**Finding the biaxial strain in the (0001) plane that gives AlN (wurtzite) the wanted mean nearest-neighbour distance**

I looked for the biaxial strain in the (0001) plane that brings the mean nearest-neighbour distance of AlN (wurtzite) to 1.900 Å, within 0.001 Å, using PBE+D4 in VASP. Keep in mind that runs are only possible at 0, +1.2, +2.4 and +3.6 %, so the answer has to be one of those settings.

At 0 %, the first calculation comes out at 1.887 Å. As the value is too low and stretching a crystal usually moves its atoms apart, the search shifts to +1.2 %. That run gave 1.900 Å. Good enough, as it's inside the tolerance, and the search ends there.